Worked problem: a target volume per atom among crystals that contain hafnium

Sought is a crystal among 12 crystals that contain hafnium whose volume per atom lies within 0.400 Å³ of 20.188 Å³. Calculations use r2SCAN in GPAW 26.7.0, one candidate after another. Known in advance is the mean atomic mass of every candidate:

| candidate | structure | mean atomic mass (u) |
|---|---|---|
| HfNiIrSi2 | Cccm | 97 |
| HfGe2SnO8 | P2 | 48 |
| HfV2 | cubic Laves | 93 |
| HfSiC2 | P6_3mc | 58 |
| HfTiMo2Si4 | Pm | 66 |
| Rb2HfI6 | Fm-3m | 123 |
| HfSnO4 | P4/mmm | 60 |
| HfSi2 | fluorite | 78 |
| Hf2Ge | I4/mcm | 143 |
| ZrHfSnO6 | P3m1 | 54 |
| HfVO4 | P4/mmm | 49 |
| KLaHfTiO6 | F-43m | 50 |

To choose the next candidate, use the trend seen earlier for crystals that contain hafnium: those with a higher mean atomic mass mostly have a larger volume per atom.

1. For HfGe2SnO8, the first candidate, the calculation gives 10.586 Å³.
2. Too low. Next is HfSi2, chosen for its higher mean atomic mass of 78 u, and it gives 20.346 Å³.

Result: HfSi2 has the sought value, 20.346 Å³, found after two runs.